This search addresses the thickness of a film with (010) faces at which Ni2Pd3PtSi3 (Amm2) attains a density of states near the Fermi level of 0.32 states/eV per atom (tolerance 0.01 states/eV per atom), using Quantum ESPRESSO at the PBEsol level. The search was confined to the discrete settings 5.3, 10.6, 15.9 and 21.1 Å.

The first run, at 15.9 Å, gives 0.29 states/eV per atom. Being too low, this value is followed by a second run at 5.3 Å, which is needed to determine the direction of change and gives 0.35 states/eV per atom. The target is bracketed by the runs at 5.3 Å and 15.9 Å. An intermediate setting, 10.6 Å, gives 0.32 states/eV per atom. The result falls within the tolerance, and the search was terminated at this point.